## BiBr3 (single layer): adjusting share of Br replaced by Cl to reach a required band gap

At which share of Br replaced by Cl does the band gap of BiBr3 (single layer) reach 2.992 eV, within 0.020 eV? This is answered by calculations with PBEsol in GPAW. Only the settings 0, 16.7, 50, 83.3 and 100 % can be computed.

At 0 %, the starting point, the result is 2.950 eV.

An extreme setting was used first, and the value it produced is below the target. Because no setting lies further out, the search proceeds inward to 16.7 %, which gives 3.002 eV.

This is within the tolerance, so the search ends.